Finding the biaxial strain in the (001) plane at which AgW3 (P2/m) has a given volume per atom

Find the biaxial strain in the (001) plane for which the volume per atom of AgW3 (P2/m) equals 16.194 Å³, within 0.010 Å³. The calculations use MACE-MPA-0 and run in MACE. The runs can be done at -0.5, 0, +0.5 and +1 %. No other settings are possible.

We start at −0.5 %. The result is 16.050 Å³. We have a value that is too low. It is known that stretching a crystal usually gives it more volume. This points to +0.5 % as the next setting. That run gives 16.188 Å³. This meets the target of 16.194 Å³ within the tolerance. The search took two runs.